Matching the product of resistivity and mean free path of ZrAg (P4/nmm) to a goal through the pressure

We want to find the pressure at which ZrAg (P4/nmm) has a product of resistivity and mean free path of 12.23 ×10⁻¹⁶ Ω m², give or take 0.05 ×10⁻¹⁶ Ω m². To find it, we run PBEsol calculations in the unnamed code. The available settings are limited to 0, 3, 6, 9 and 12 GPa.

The first run, at 0 GPa, gives 12.77 ×10⁻¹⁶ Ω m².

The value from the first run, made at one end of the range of settings, is too high. The remaining candidates all lie on one side of it. Taking 3 GPa next, we get 12.50 ×10⁻¹⁶ Ω m².

A straight line through the last two runs reaches the target at about 6.0 GPa. The nearest setting available is 6 GPa, which gives 12.24 ×10⁻¹⁶ Ω m².

The result is close enough to the target, so we are done after three runs.